For Ta3Ni2Si (Fd-3m), the aim is a change in volume per atom of -3.07 %, within 0.10 %, and the quantity to be varied is the pressure. The calculations were carried out at the PBEsol level in VASP 6.6.1. Calculations are, however, available only at 2.5, 5, 7.5 and 10 GPa, so the answer must be drawn from these settings alone.

A first calculation at 2.5 GPa produces -1.10 %. At the extreme setting tried first, the value came out too high. This leaves only the settings on one side of it, and of these 5 GPa is the next to be tried, yielding -2.12 %. A linear estimate from the last two points places the target near 7.3 GPa, so the next run is at 7.5 GPa, the closest setting available. It gives -3.10 %. The result lies within the tolerance, so no further runs are needed.

All the runs discussed in this section are collected below, in order of execution.

```
pressure (GPa),change in volume (%)
2.5,-1.10
5,-2.12
7.5,-3.10
```